Goal: find a crystal among 8 crystals that contain molybdenum with a band gap of 0.661 eV ± 0.100 eV. Each candidate gets its own AM05 run in Quantum ESPRESSO 7.5. Structures: relaxed earlier with PBE+D3(BJ), then used as they were.

The candidates, with their mean atomic mass, which is known already:

| candidate | mean atomic mass (u) |
|---|---|
| Ta2WMoSe8 (Pmm2) | 106.12 |
| Mo4TeSe4S3 (Pm) | 76.96 |
| MoSiN2F4 (Amm2) | 28.51 |
| TaMoSe2S2 (P3m1) | 83.16 |
| MoSeS (P6_3mc) | 68.99 |
| W3MoS8 (P-6m2) | 75.33 |
| MoGeN2F4 (Amm2) | 34.07 |
| TiMoN2F4 (Amm2) | 30.98 |

Guide for the choice: in earlier results for crystals that contain molybdenum, those with a higher mean atomic mass mostly have a smaller band gap. The first run is for Mo4TeSe4S3: 0.500 eV. The result is below the target, so the next candidate should have a lower mean atomic mass. MoSeS has 68.99 u and comes out at 0.662 eV. So this crystal is the one, and no further candidates need checking.